Biaxial strain in the (0001) plane required for a given density of Al3InO6 (R3)

The aim is to find the biaxial strain in the (0001) plane at which Al3InO6 (R3) has a density of 4.86 g/cm³, within 0.01 g/cm³. The density is calculated with MACE-MPA-0 in MACE 0.3.16. Runs are possible only at the following settings: -2, -1, 0, +1 and +2 %.

Starting point: 0 %, with a result of 4.99 g/cm³. With the result too high, the search turns to the side indicated by physics: stretching a crystal usually lowers its density. Accordingly, +1 % is run next and returns 4.93 g/cm³. A straight line through the two latest results gives about +2.2 %. The nearest setting that can be used is +2 %. It gives 4.86 g/cm³. With this result inside the tolerance of the target, the search is complete.